This entry looks for a Debye temperature of 386 K, to within 10 K, among 15 crystals of space group Amm2, calculating one candidate at a time with PET-OMat-S in UPET.

The mean atomic mass of each candidate is already known and is listed below.

\begin{tabular}{lr}
\hline
candidate & mean atomic mass (u) \\
\hline
Co3Cu3W2 & 91.89 \\
Fe4NiCu2Pt & 75.53 \\
Si7C & 26.08 \\
FeNiCu5Pt & 78.42 \\
ZrMoH & 62.73 \\
TaWSi3Ge & 86.95 \\
GaIn3N4 & 58.78 \\
AlIn3BiAs3 & 100.65 \\
Mn3Ni3Ge2 & 60.77 \\
TiTaNb2Rh4 & 103.28 \\
Al4AsP3 & 34.47 \\
La2Ni4Si3Ge & 66.95 \\
Co5NiP3 & 49.59 \\
TaCo4Ir2W & 123.12 \\
FeCo2NiB4 & 34.46 \\
\hline
\end{tabular}

Earlier results for crystals of space group Amm2 show that those with a higher mean atomic mass mostly have a lower Debye temperature. This guides the choice among the candidates.

Al4AsP3 is calculated first and gives 488 K.

Above target, so the next pick is GaIn3N4, whose mean atomic mass, 58.78 u, is higher. Result: 421 K.

The two most recent results, joined by a straight line, point to a mean atomic mass of roughly 71.48 u. Fe4NiCu2Pt, with 75.53 u, is the nearest remaining candidate, and its calculation gave 367 K.

A linear estimate from the last two results places the target near a mean atomic mass of 69.64 u. The closest remaining candidate is La2Ni4Si3Ge (66.95 u), which gives 365 K.

La2Ni4Si3Ge moves the value away from the target, contrary to the rule of thumb. The mean atomic mass alone does not decide the outcome, so the search continues. With the value too low, ZrMoH comes next for its lower mean atomic mass of 62.73 u, and it gives 384 K.

Close enough to 386 K. This crystal is the one, found after five runs.